Target Young's modulus among crystals of space group Immm that contain copper

Which of 12 crystals of space group Immm that contain copper has a Young's modulus of 235.46 GPa, within 6.00 GPa? Young's modulus is calculated for one candidate at a time with MACE-MPA-0 in MACE 0.3.16. Table: volume per atom per candidate, from earlier calculations.

```
candidate    volume per atom (Å³)
Co2NiCu2                     11.3
BaSrCu6O8                    14.8
Co3Cu2                       11.4
Ni6Cu2AuSn3                  13.9
Co2Ni2Cu                     11.1
Nb2CuSi2                     14.3
Sr3Cu2O5                     14.4
Sr2CuS2O                     20.7
Ni2Cu3                       11.5
Co2Cu3                       11.5
Cu4Pt                        12.8
Ni3CuSn2                     14.9
```

Earlier results for crystals of space group Immm that contain copper show that those with a larger volume per atom mostly have a lower Young's modulus. This guides the choice of candidates.

The first candidate is Co2Cu3. Its Young's modulus is 167.39 GPa. Since the value is below the target, Co2NiCu2 is chosen for its smaller volume per atom (11.3 Å³). Result: 188.54 GPa. Too low. Next candidate with a smaller volume per atom: Co2Ni2Cu (11.1 Å³), result 236.70 GPa. The crystal sought has been found, after three runs.